Calculations with r2SCAN in the unnamed code, one candidate at a time, should find which of 11 crystals that contain niobium has a volume per atom of 12.2 Å³ within 0.2 Å³.

Each candidate comes with a known mean atomic mass, as listed below:

```
candidate	mean atomic mass (u)
Nb6AlSnC2 (Fm-3m)	73
TaNbCo3Cu3 (P-6m2)	80
Sr2NbInO6 (Fm-3m)	48
TaNbRu2 (P4mm)	119
Nb3VCN3 (P3m1)	48
NbVO4 (Pmn2_1)	35
RbNbO3 (R3m)	45
Nb3Au (Cmmm)	119
TiNbB4 (P6/mmm)	31
Nb4AlSiN2 (P-6m2)	57
NbCuRhRu (P4mm)	90
```

To choose among the candidates, the search uses what earlier results show for crystals that contain niobium, namely that a higher mean atomic mass mostly comes with a larger volume per atom.

1. For Nb4AlSiN2, the first candidate, the calculated volume per atom is 13.7 Å³.
2. A lower mean atomic mass should bring the value down, so we try NbVO4 (35 u) and find 12.2 Å³.

With this result, the search has found the crystal it needs.